Objective: an ionisation energy of 4.876 eV ± 0.040 eV among 8 films with (11-20) faces. Method: r2SCAN+D3(BJ) in the unnamed plane-wave code, one candidate per run. The crystal structures were relaxed with PBE beforehand.

The candidates and their band gaps, as obtained in earlier calculations, are listed here.

| candidate | crystal structure | film | band gap (eV) |
|---|---|---|---|
| Ga4SbAsP2(11-20) | R3m | 10.2 Å | 0.9 |
| GaInAsN(11-20) | R3m | 5.6 Å | 0.3 |
| Zn3CdO4(11-20) | P3m1 | 6.7 Å | 1.4 |
| Zn2Cd2Te3Se(11-20) | R3m | 11.1 Å | 1.7 |
| In4CdAs4S(11-20) | R3m | 8.7 Å | 1.2 |
| ZnHg4S5(11-20) | R3m | 6.2 Å | 1.3 |
| GdYSb2(11-20) | R-3m | 4.4 Å | 0.7 |
| AlGaIn2N4(11-20) | P3m1 | 5.1 Å | 0.9 |

Among films with (11-20) faces, a larger band gap has mostly gone with a higher ionisation energy in earlier results, and the search uses this to choose the next candidate.

1. Run 1: AlGaIn2N4(11-20), 5.360 eV.
2. Above target. The next candidate, GaInAsN(11-20), has a smaller band gap of 0.3 eV and returns 4.897 eV.

This crystal meets the target, and no further candidates need to be checked.